The aim is to find the biaxial strain in the (001) plane at which AgO (P4_2/mmc) has a Fermi velocity of 3.70 ×10⁵ m/s, to within 0.01 ×10⁵ m/s. I use r2SCAN in VASP 6.6.1. The settings I can compute are limited to -0.75, 0, +0.75 and +1.5 %.

My first run is at 0 %. It gives 3.58 ×10⁵ m/s. The value is below the target. To find the direction, I run a second point at +0.75 %, which gives 3.64 ×10⁵ m/s. From a straight line through the last two points, the target lies at roughly +1.50 %. I use +1.5 % and get 3.70 ×10⁵ m/s. This result lies within the tolerance of the target, and I stop after three runs.